Here the share of S replaced by Se serves as the setting to be tuned. The goal is a film height of 2.622 Å for FeS (single layer), within 0.030 Å, as calculated with MACE-MPA-0 in MACE. The search is restricted to 0, 25, 50, 75 and 100 %, since runs are possible at these settings alone.

The first run, at 0 %, gives 2.432 Å. The first run was made at an extreme setting. Its result was too low. This left only the settings on one side as candidates. The next choice was 50 %, which gave 2.841 Å.

The last two runs suggest, by a linear estimate, a setting of about 23 %. The closest available one is 25 %. It gives 2.625 Å. With this result, the target of 2.622 Å is met within the tolerance. The search is complete.